## Setting the mean nearest-neighbour distance of In2SeS (P-6m2) through the biaxial strain in the (0001) plane

The mean nearest-neighbour distance of In2SeS (P-6m2) is to be brought to 2.5837 Å, within 0.0010 Å. The required biaxial strain in the (0001) plane is found by runs with SevenNet-l3i5+D3(BJ), done in SevenNet. The runs are limited to -1, 0, +1 and +2 %.

A first run at +1 % gives 2.6008 Å. -1 % is chosen next. The reason is that the current value is too high and stretching a crystal usually moves its atoms apart. The run at -1 % gives 2.5835 Å. The result is close enough to 2.5837 Å, and the search is complete. If the runs are interpolated, 2.5837 Å is reached at about -0.98 %.